Finding a target band gap among crystals of space group P31m

We search among 10 crystals of space group P31m for one with a band gap of 1.7 eV. A difference of 0.1 eV is allowed. Each candidate is calculated in turn with PBEsol in GPAW 26.7.0.

For each candidate we already know the mean atomic mass:

```
candidate	mean atomic mass (u)
Cr3Ag2TeSe5S	77.2
Al5InAs6	58.3
Al3Ga2BAs6	56.7
Ga5InAs6	76.1
Al5GaAs6	54.5
Al5GaN6	24.1
Ca6Bi3Br2Cl	88.6
Al5GaP6	32.5
Zn3SeS2	56.5
Mg6Te5Se	71.9
```

Earlier results for crystals of space group P31m show a pattern. Those with a higher mean atomic mass mostly have a smaller band gap. We use this to choose the next candidate.

First we calculate Al5GaAs6. Its band gap is 1.3 eV.

The value is below the target. Next comes Al5GaP6, whose mean atomic mass is lower at 32.5 u. The result is 1.6 eV.

This crystal meets the target of 1.7 eV. The search ends after two runs.